The task is to tune the share of Ge replaced by Si for TiCo6Ge6 (P6/mmm) until its formation energy is -0.38 eV/atom, give or take 0.01 eV/atom. Each run is a PET-OMat-S calculation in UPET. Runs are possible only at 0, 33.3, 50, 83.3 and 100 %.

The search begins at 0 %, where the value is -0.29 eV/atom. The first run used the setting at one end of the range, and its value came out too high. Only settings on one side remain, so 50 % is next. It gives -0.41 eV/atom. The linear estimate from the last two runs is about 38 %. We take 33.3 %, the closest available setting. The result is -0.38 eV/atom. Close enough. The search stops after three runs.